This part looks for the strain along [110] under uniaxial stress that gives NbAsO5 (P4/nmm) a band gap of 3.250 eV, within 0.008 eV. All runs use PBE in VASP 6.6.1. We can only run the calculation at -2, -1, 0, +1 and +2 %.

We start at 0 %, which gives 3.176 eV. We are below the target but do not yet know which way to go, so we also run at +1 %. That gives 3.133 eV. From a straight line through the two latest points, the target should lie near −1.7 %. At −2 %, the nearest available setting, we get 3.247 eV. This meets the target of 3.250 eV within the tolerance, so no further runs are needed.